Target: minimum direct gap of 0.65 eV, tolerance 0.07 eV. Candidates: 12 crystals of four elements. Method: LDA. Program: GPAW. Calculations are made one candidate at a time. The crystal structures were relaxed beforehand with rev-vdW-DF2. Candidates and their known mean atomic mass:

| candidate | structure | mean atomic mass (u) |
|---|---|---|
| ZrSn2SeS5 | P3m1 | 63.1 |
| GeSnBi4Te8 | C2/m | 146.3 |
| HfSnSe2S2 | P3m1 | 86.5 |
| InAgBrCl | Amm2 | 84.5 |
| SnPb3Te2Se2 | Pm | 144.2 |
| MgSi2GeO6 | R3 | 24.9 |
| MgGeSn2O6 | R3 | 43.0 |
| HgWSO6 | P-42_1m | 56.9 |
| ZnGeSn2O4 | Cm | 54.9 |
| MgCdSn2O4 | Pm | 54.8 |
| MgCdGe2O4 | P4mm | 43.2 |
| YInGe2Te5 | P3m1 | 109.7 |

Earlier results for crystals of four elements show that those with a higher mean atomic mass mostly have a smaller minimum direct gap. This guides the choice of candidates.

1. The first candidate is SnPb3Te2Se2. Its minimum direct gap is 0.17 eV.
2. Since the value falls short of the target, the search moves to a lower mean atomic mass. YInGe2Te5, at 109.7 u, gives 0.69 eV.

This is the crystal that was looked for. No further candidates are examined.